Which of 13 elemental crystals has a bulk modulus of 38.7 GPa, within 7.0 GPa? To find out, we calculate the bulk modulus with r2SCAN in the unnamed code for one candidate after another.

For each candidate, the volume per atom from earlier calculations is as follows.

\begin{tabular}{lr}
\hline
candidate & volume per atom (Å³) \\
\hline
Re (R-3m) & 14.85 \\
Te (C2/m) & 32.70 \\
C (R-3m) & 9.19 \\
As (Pm-3m) & 19.80 \\
Si (I4\_1/amd) & 15.25 \\
Ag (P6\_3/mmc) & 17.31 \\
Hg (P6\_3/mmc) & 27.51 \\
Co (Fd-3m) & 11.30 \\
Cu (P6\_3/mmc) & 11.45 \\
Pd (P6\_3/mmc) & 14.95 \\
Mg (R-3m) & 22.73 \\
Ge (Ia-3) & 21.15 \\
Ge (I4\_1/amd) & 18.66 \\
\hline
\end{tabular}

For elemental crystals, earlier results suggest that a larger volume per atom usually comes with a lower bulk modulus, and the search follows this.

The search begins with As, and the result is 84.4 GPa. The result lies above the target, so the search moves to a larger volume per atom. Mg, at 22.73 Å³, gives 39.4 GPa. This crystal is the one the search was for. It took two runs to find it.